Target: a formation energy of -2.66 eV/atom, within 0.10 eV/atom. Candidates: 12 crystals of space group I-4m2. Method: PBE in Quantum ESPRESSO, one calculation at a time. The mean atomic mass is known for all of them. It is listed below.

| candidate | mean atomic mass (u) |
|---|---|
| Si3GePb4C8 | 67.6 |
| AlGa2Sb2N | 70.7 |
| AlGa2As2N | 55.0 |
| Zr2SiSnO8 | 38.1 |
| ZrTiSi2O8 | 26.9 |
| HgPb4S5 | 119.0 |
| AlGa2Bi2N | 99.7 |
| BaCoNiAs2 | 81.0 |
| Mg5Se3S2 | 42.3 |
| Ge2Pb3C | 129.8 |
| CoPtB2 | 68.9 |
| MgCd2Se3 | 81.0 |

Among crystals of space group I-4m2, earlier results link the two properties. When the mean atomic mass is higher, the formation energy is mostly higher. The choice follows this.

HgPb4S5 is calculated first. It gives -0.32 eV/atom.

The last result is too high. So a crystal with a lower mean atomic mass is next: AlGa2As2N, with 55.0 u. It gives -0.18 eV/atom.

For AlGa2As2N the value went the wrong way. The rule of thumb failed here. The mean atomic mass is not the only factor. The search continues. Since the result is too high, the next candidate has a lower mean atomic mass. This is Zr2SiSnO8, with 38.1 u. Its result: -2.64 eV/atom.

This crystal matches the target -2.66 eV/atom. The search stops after three runs.